I looked for a crystal with a work function of 4.50 eV, within 0.06 eV, among 11 films that contain germanium, working through them one at a time with PBE in GPAW. The table below lists the mean nearest-neighbour distance of each candidate, taken from earlier calculations.

| candidate | crystal structure | film | mean nearest-neighbour distance (Å) |
|---|---|---|---|
| TiGe2(001) | Fddd | 11.0 Å | 2.64 |
| BaPtGe(001) | P2_13 | 10.3 Å | 2.68 |
| Zr2SiGe(010) | P2_1/m | 7.7 Å | 2.60 |
| TiTaSiGe(010) | Cm | 7.1 Å | 2.52 |
| GeSn(10-10) | NiAs type | 14.2 Å | 2.88 |
| WSiGe(110) | – | 12 Å, Ge at the surface | 2.57 |
| NiPtGe2(010) | Pmc2_1 | 12.1 Å | 2.42 |
| NiPtSiGe(010) | P2_1/m | 3.6 Å | 2.30 |
| ZrGe(100) | Pnma | 3.5 Å | 2.67 |
| PdIrGe(100) | P4/nmm | 3.9 Å | 2.52 |
| FeGe(10-10) | P6/mmm | 11.5 Å | 2.44 |

The choice was guided by earlier results for films that contain germanium, where those with a larger mean nearest-neighbour distance mostly have a smaller work function.

1. I started with Zr2SiGe(010), whose work function came out at 3.53 eV.
2. The value fell short, so I went on to NiPtGe2(010), whose mean nearest-neighbour distance of 2.42 Å is smaller. It came out at 4.69 eV.
3. On a straight line through the previous two points the target falls at a mean nearest-neighbour distance of about 2.45 Å. Taking the nearest candidate left, FeGe(10-10) (2.44 Å), gave 4.47 eV.

That matches 4.50 eV, so this crystal is the one the search was after.